Looking for the strain along a shortest lattice vector under uniaxial stress that gives PdPtSe2S2 (single layer) the wanted electron affinity

Task: tune the strain along a shortest lattice vector under uniaxial stress until PdPtSe2S2 (single layer) has an electron affinity of 4.16 eV, within 0.01 eV. All runs are SCAN in VASP. All geometries had been relaxed with PBEsol before this step. The available settings are limited to 0, +0.75, +1.5 and +2.25 %, and the answer must be sought among these.

We started at +2.25 % and got 4.23 eV. Since the first run already used an extreme setting and its value was too high, the search can only move one way. +0.75 % is next and gives 4.10 eV. Going by a linear estimate, about +1.44 %. The nearest setting is +1.5 %, giving 4.16 eV. Close enough to 4.16 eV, so we're done.

Below is the full list of runs described above, kept in run order.

<table>
<tr><th>strain (%)</th><th>electron affinity (eV)</th></tr>
<tr><td>2.25</td><td>4.23</td></tr>
<tr><td>0.75</td><td>4.10</td></tr>
<tr><td>1.5</td><td>4.16</td></tr>
</table>